**Search among crystals of space group Cm by minimum direct gap**

Which of 10 crystals of space group Cm has a minimum direct gap of 1.18 eV, within 0.04 eV? The minimum direct gap is calculated for one candidate at a time with PBE+D3(BJ) in VASP. Geometries come from an earlier relaxation with PBE.

For each candidate, the table gives the known mean atomic mass.

\begin{tabular}{lr}
\hline
candidate & mean atomic mass (u) \\
\hline
Zn3Cd5Te8 & 111.19 \\
Cd5Pb3Te8 & 137.78 \\
Al5Sb2As2P & 55.92 \\
Sn4Se5S3 & 80.49 \\
Al2GaInP4 & 45.30 \\
Na4GeCS6 & 30.75 \\
GaAlN2 & 31.18 \\
Li4GeCS6 & 25.40 \\
Zn3TeSeS & 72.46 \\
Al4InAs2P3 & 46.55 \\
\hline
\end{tabular}

For crystals of space group Cm, earlier results point to a trend: a higher mean atomic mass mostly comes with a smaller minimum direct gap. The choice of candidates follows it.

The first candidate is Na4GeCS6, with a minimum direct gap of 1.40 eV. Since the result is too high, the next candidate has a higher mean atomic mass. Al2GaInP4, with 45.30 u, gives 1.57 eV. Against the rule of thumb, Al2GaInP4 moved the result away from the target. Clearly the mean atomic mass is not the only factor, and the search goes on. For Zn3TeSeS, chosen for its higher mean atomic mass of 72.46 u after a result that was too high, the calculation gives 0.97 eV. Next is Al5Sb2As2P, with a mean atomic mass of 55.92 u, closest among the remaining candidates to the estimate of 62.95 u from a straight line through the last two results. It gives 1.16 eV. The target of 1.18 eV is met within the tolerance by this crystal, and no further candidates are needed.